Finding a crystal with a given ionisation energy among films that contain tin

A crystal with an ionisation energy of 6.129 eV, within 0.090 eV, was sought among 11 films that contain tin. The ionisation energy was calculated for one candidate after another with PBE in Quantum ESPRESSO 7.5.

The table below gives the mean nearest-neighbour distance for each candidate, as obtained in earlier calculations.

| candidate | crystal structure | film | mean nearest-neighbour distance (Å) |
|---|---|---|---|
| ZrSnO4(001) | I4_1/amd | 3.4 Å | 1.831 |
| GeSnO4(100) | Pmn2_1 | 7.7 Å | 1.915 |
| MgSnO3(0001) | – | 10 Å, Mg at the surface | 2.010 |
| Sn2Pb3S5(010) | C2/m | 4.2 Å | 2.672 |
| MgSnBi2(11-20) | R3m | 4.8 Å | 2.864 |
| SnPbO2(11-20) | R3m | 7.6 Å | 2.127 |
| PbSnS2(110) | Pmc2_1 | 8.9 Å | 2.646 |
| SnPb4Se5(100) | I4/mmm | 8.8 Å | 2.869 |
| HfSnO4(001) | P2_1/c | 5.4 Å | 1.981 |
| SnPb2S3(010) | P2_1/m | 4.2 Å | 2.680 |
| SnSiO4(110) | I4_1/amd | 9.3 Å | 1.735 |

Earlier results for films that contain tin show that those with a larger mean nearest-neighbour distance mostly have a lower ionisation energy, and this was used to guide the choice of candidates.

First, GeSnO4(100) was calculated, with a result of 6.663 eV. Too high a result was obtained, and the next candidate, SnPbO2(11-20), was picked for its larger mean nearest-neighbour distance of 2.127 Å. Its result is 4.619 eV. The last two results, joined by a straight line, reach the target at a mean nearest-neighbour distance of about 1.970 Å. The candidate nearest to this, HfSnO4(001) (1.981 Å), gave 6.854 eV. A straight line through the last two results puts the target at a mean nearest-neighbour distance of about 2.028 Å. Of the candidates left, MgSnO3(0001) comes nearest (2.010 Å), and it gave 6.091 eV. This lies within the tolerance, and the search was stopped after four runs, with this crystal as the result.